The question was which of 10 crystals of space group Fm-3m that contain fluorine has a refractive index of 1.465, to within 0.008. I calculated the refractive index for one candidate at a time with PBEsol in the unnamed code. The candidates' band gaps, from calculations done earlier, are set out in this table:

| candidate | band gap (eV) |
|---|---|
| PbF3 | 1.792 |
| CaTiF6 | 4.888 |
| SiF3 | 4.062 |
| Cs2PtF6 | 2.797 |
| CaSnF6 | 5.648 |
| K2NaAlF6 | 7.032 |
| GeF3 | 3.511 |
| SnF3 | 2.719 |
| Cs2SiF6 | 7.201 |
| Cs3AlF6 | 6.490 |

Among crystals of space group Fm-3m that contain fluorine, a larger band gap usually goes with a lower refractive index, at least in earlier results. That steered which candidates I picked. The first candidate was GeF3, with a refractive index of 1.610. Too high, so I moved to a crystal with a larger band gap, namely CaSnF6 (5.648 eV), which gave 1.389. Drawing a straight line through the two latest results gives about 4.913 eV for the band gap. CaTiF6, at 4.888 eV, is the nearest of the remaining crystals, and its result was 1.468. So this is the crystal in question, and the search ended after three runs.